### Screening crystals that contain indium for their minimum direct gap

This section describes a search among 13 crystals that contain indium for a minimum direct gap of 1.608 eV, allowing 0.070 eV. Candidates are calculated one at a time with LAK in VASP 6.6.1. Before these calculations, the structures were relaxed with a different method, PBE. As a guide, the following table lists the known mean atomic mass of each candidate.

\begin{tabular}{lrr}
\hline
candidate & structure & mean atomic mass (u) \\
\hline
ScInCu2O4 & P-3m1 & 44 \\
Al3In3As5P & P3m1 & 69 \\
Al4GaIn2P7 & Imm2 & 45 \\
Ga2InP3 & Imm2 & 58 \\
Y2InN3 & I4/mmm & 56 \\
Sc3In2N5 & I4/mmm & 43 \\
Ga3In3Sb5P & Cm & 99 \\
Ga4In2As5P & Pm & 76 \\
ScAl2InN4 & P2/m & 34 \\
Sc2InN3 & I4/mmm & 41 \\
BaIn2SbP & P6\_3mc & 104 \\
AlGa2InSe6 & R3 & 76 \\
Sc2Al3InN6 & Amm2 & 31 \\
\hline
\end{tabular}

Earlier results for crystals that contain indium show that those with a higher mean atomic mass mostly have a smaller minimum direct gap. We use this to guide the choice among the candidates. Our first calculation is for Sc2InN3, and the result is 1.189 eV. The result lies below the target, and we therefore turn to a crystal with a lower mean atomic mass: Sc2Al3InN6, whose mean atomic mass is 31 u. It gives 1.573 eV. This crystal therefore meets the target of 1.608 eV within the tolerance, and the search ends after two runs.